Which of these 14 crystals that contain aluminium has a density of 4.04 g/cm³, within 0.20 g/cm³? To find out, we calculate the density candidate by candidate, with PBE in VASP. Each candidate comes with a known mean atomic mass, listed here.

```
candidate     structure  mean atomic mass (u)
Sc3AlGa2N6         C2/m                 32.11
AlGaWO6         P-42_1m                 41.84
YScAl2O6         P4/mmm                 28.38
Cr4AlAuS8         F-43m                 49.17
Al2Ga2InAsP4         Cm                 50.70
ScAlBi2O6        P4/mmm                 58.59
AlIn3N4            P3m1                 53.43
YAlGa4N6           P3m1                 39.90
ScAlBN3            P3m1                 20.79
ScAl3N4           Pm-3m                 22.74
AlIn2Sb2As           Cm                 95.84
Al2W2BiSb          Amm2                125.40
LuAl2GaS6            R3                 49.10
LaHfAlPbO6        F-43m                 64.76
```

To choose among the candidates, we use a trend seen in earlier results for crystals that contain aluminium: those with a higher mean atomic mass mostly show a higher density.

We start the search with AlGaWO6 and obtain 6.71 g/cm³. This is too high, so we turn to a crystal with a lower mean atomic mass: ScAl3N4, whose mean atomic mass is 22.74 u. It gives 4.02 g/cm³. This is close enough to the target, so we have found the crystal in question.